Finding the uniaxial strain along z at which GaCuSe2 (chalcopyrite) reaches a target energy above the undeformed crystal

At what uniaxial strain along z does GaCuSe2 (chalcopyrite) reach an energy above the undeformed crystal of 6.1 meV/atom, within 0.3 meV/atom? Calculations with LDA in the unnamed code can answer that, as follows. Only the following settings can be run: -3, -2.25, -1.5 and -0.75 %.

The first calculation is at -2.25 % and yields 3.5 meV/atom.

Here it helps to recall that the energy rises as the crystal is deformed further. The value is currently too low, so the next run uses -3 % and gives 6.3 meV/atom. That is within tolerance of the target, so the search stops here.